Aim of this experiment: find the biaxial strain in the (111) plane that brings the minimum direct gap of SrZrO3 (cubic perovskite) to 3.37 eV (tolerance 0.02 eV). Method: TPSS, as implemented in VASP. Structural relaxation was done beforehand, with PBE. For this question, only the settings 0, +1, +2 and +3 % are open to us in the runs.

At 0 %, the first calculation gives 3.78 eV. The first run used a setting at one end of the available range, and its result came out too high. Only settings on one side are left to try, so the next run uses +2 %. It gives 3.51 eV. From a linear estimate through the two most recent runs, the target should lie at about +3.0 %. The next run is at +3 %, the nearest available setting, and gives 3.36 eV. That is close enough to the target, and no further run is needed.